**The band gap of crystals of space group Immm that contain oxygen: a search for a target value**

The question is this. Which of 8 crystals of space group Immm that contain oxygen has a band gap of 2.5 eV, within 0.1 eV? The band gap is calculated for one candidate at a time, with PBE in VASP 6.6.1. The geometries were not relaxed with the same method. They had been relaxed with PBEsol in advance. The table gives the mean atomic mass of each candidate. These values are known in advance.

```json
[
  {"candidate": "SiGeO4", "mean atomic mass (u)": 27.45},
  {"candidate": "Ca2Hf4ZnSnO12", "mean atomic mass (u)": 58.51},
  {"candidate": "Ti3NbO8", "mean atomic mass (u)": 30.37},
  {"candidate": "BaSr4O5", "mean atomic mass (u)": 56.78},
  {"candidate": "Ti3TaO8", "mean atomic mass (u)": 37.71},
  {"candidate": "BaY2MnO5", "mean atomic mass (u)": 50.01},
  {"candidate": "CaHf4Zn2SnO12", "mean atomic mass (u)": 59.77},
  {"candidate": "Ti3VO8", "mean atomic mass (u)": 26.88}
]
```

Among crystals of space group Immm that contain oxygen, a higher mean atomic mass mostly goes with a larger band gap. We use this to guide the search. The starting candidate is Ti3NbO8. The value obtained is 0.0 eV. The result lies below the target. We therefore turn to a crystal with a higher mean atomic mass: BaY2MnO5, at 50.01 u. Its value is 0.0 eV. Too low. We move to a higher mean atomic mass and select CaHf4Zn2SnO12, with 59.77 u. There the value is 3.6 eV. A linear estimate from the last two results points to a mean atomic mass near 56.79 u. The closest candidate left is BaSr4O5, with 56.78 u. Its value is 2.5 eV. This crystal meets the requirement, and the search ends.